At what strain along [11-20] under uniaxial stress does the density of MoSeS (R3m) come to 6.33 g/cm³, within 0.01 g/cm³? This is settled by calculations with VASP 6.6.1 using PBE+D3(BJ). In practice this question can only be addressed at -2, -1, 0, +1 and +2 %, since these are the only settings at which runs are possible.

The first run, at 0 %, gives 6.26 g/cm³.

The result so far was too low, and since stretching a crystal usually lowers its density, the next run used −1 %, which gave 6.29 g/cm³.

The last two results, joined by a straight line, point to a setting of about −2.3 %. The nearest one, −2 %, gives 6.33 g/cm³.

Since this meets the target of 6.33 g/cm³ within the tolerance, the search ended here, having required three runs in all.